Dependence of the maximum zone-centre phonon frequency without LO shift of Li3LaBi2 (P-3m1) on the biaxial strain in the (0001) plane

Calculations with r2SCAN+D3(BJ)-ATM, performed in the unnamed plane-wave code, are used to find the biaxial strain in the (0001) plane at which Li3LaBi2 (P-3m1) has a maximum zone-centre phonon frequency without LO shift of 368.25 cm⁻¹, allowing a deviation of 2.00 cm⁻¹. Calculations are available only at the settings -2, -1, 0, +1 and +2 %.

Starting at 0 %, the calculation produces 357.43 cm⁻¹.

Since the result is too low and its dependence on the setting is not yet known, a second calculation is made at -1 %, giving 369.32 cm⁻¹.

Since this value is within the tolerance of the target value, no further runs are needed.